# Control of volume per atom in AlGa5N6 (Cm) by pressure

This study identifies, by calculation, the pressure required for the volume per atom of AlGa5N6 (Cm) to equal 11.06 Å³ within 0.02 Å³. All runs use BLYP+D3(BJ) as implemented in SIESTA. The settings considered here are limited to 0, 2.5, 5 and 7.5 GPa.

The first calculation, at 0 GPa, gives 11.51 Å³. The present value is too high. Because pressure lowers the volume per atom, the appropriate next setting is 2.5 GPa, and this yields 11.35 Å³.

A straight line through the last two runs reaches the target at approximately 7.0 GPa. The nearest available setting, 7.5 GPa, gives 11.07 Å³. This value meets the target within the tolerance, and no further calculations are required.

The runs are tabulated below in the order in which they were made.

| pressure (GPa) | volume per atom (Å³) |
|---|---|
| 0 | 11.51 |
| 2.5 | 11.35 |
| 7.5 | 11.07 |